Worked example: searching crystals that contain antimony for a target maximum zone-centre phonon frequency without LO shift

Let us find, among 12 crystals that contain antimony, one whose maximum zone-centre phonon frequency without LO shift is 189 cm⁻¹ within 20 cm⁻¹. We calculate the candidates one by one with CHGNet 0.3.0 in the chgnet package.

We start from the volume per atom of the candidates, which earlier calculations provide:

| candidate | volume per atom (Å³) |
|---|---|
| TaSbO4 (Cmmm) | 13.892 |
| LuPb2SbO6 (P4/mmm) | 14.627 |
| InNi2SbO6 (R3) | 11.478 |
| Ba2BiSbO6 (P4/mmm) | 16.654 |
| GaInSb2 (R3m) | 33.127 |
| Hf2AgSbO6 (R3) | 15.237 |
| InAlSb2 (R3m) | 33.073 |
| Fe2SbO5 (I4_1/amd) | 14.122 |
| Hg3WPb3Sb2O14 (P321) | 18.106 |
| Ta3SbN4O4 (Cm) | 13.927 |
| AlGaSbAs (P3m1) | 26.341 |
| Fe3SbO7 (R3m) | 13.388 |

To choose the next candidate, we use a trend from earlier results for crystals that contain antimony: where the volume per atom is larger, the maximum zone-centre phonon frequency without LO shift is mostly lower. Our first calculation is for Hf2AgSbO6, and it gives a maximum zone-centre phonon frequency without LO shift of 651 cm⁻¹. That's above the target. Next is InAlSb2, whose volume per atom is larger at 33.073 Å³, and it gives 199 cm⁻¹. The calculation for InAlSb2 gives 199 cm⁻¹, which meets the target of 189 cm⁻¹. In all, the search needed two runs.